# Selecting among crystals of space group R3m by bulk modulus

Among 13 crystals of space group R3m, we searched for one with a bulk modulus of 89 GPa, within 4 GPa, calculating the bulk modulus with PBE in the unnamed code for one candidate at a time. Earlier calculations had provided the volume per atom for every candidate, as summarised in the following table.

| candidate | volume per atom (Å³) |
|---|---|
| AlBSb2 | 24.14 |
| Cd3Hg2Se2S3 | 27.82 |
| GaAlAs2 | 23.61 |
| V2MnCoSb2 | 16.41 |
| TiZnSeC | 18.06 |
| Al2Ga3BiAs4 | 25.42 |
| TiZnTeC | 19.83 |
| ZnAlTlO4 | 12.20 |
| HgSnCO | 17.19 |
| Cd2TeSe | 32.92 |
| Mg4TeSe3 | 28.69 |
| Al2Ga2SbAs3 | 25.11 |
| TiZnCO | 12.86 |

Earlier results for crystals of space group R3m showed that those with a larger volume per atom mostly had a lower bulk modulus. This trend guided the choice of candidates. First, 62 GPa was obtained for AlBSb2. Since the value fell short of the target, the next candidate was chosen with a smaller volume per atom. The calculation for TiZnTeC (19.83 Å³) yielded 45 GPa. Contrary to the guiding tendency, the result for TiZnTeC moved away from the target. Factors other than the volume per atom evidently played a role, and the search continued. As the result was too low, TiZnCO followed, with a smaller volume per atom of 12.86 Å³. It gave 90 GPa. The result met the target of 89 GPa within the tolerance, and this crystal was taken as the one sought.